**Reaching a target lattice parameter b in Na9Ga4 (Cmcm) by varying the pressure**

The task is to find the pressure that brings the lattice parameter b of Na9Ga4 (Cmcm) to 8.9685 Å, within 0.0200 Å. Each run is a MACE-MPA-0 calculation in MACE. Only the settings 0, 1, 2 and 3 GPa are open to us.

First run: at 0 GPa, the result is 9.2560 Å. So far the value is too high. We know that pressure usually shortens the lattice parameters. The search therefore moves to 1 GPa. The result is 9.0918 Å. By a linear estimate, the target lies at about 1.8 GPa. The nearest setting available is 2 GPa, which yields 8.9648 Å. This falls within the tolerance. No further runs are needed.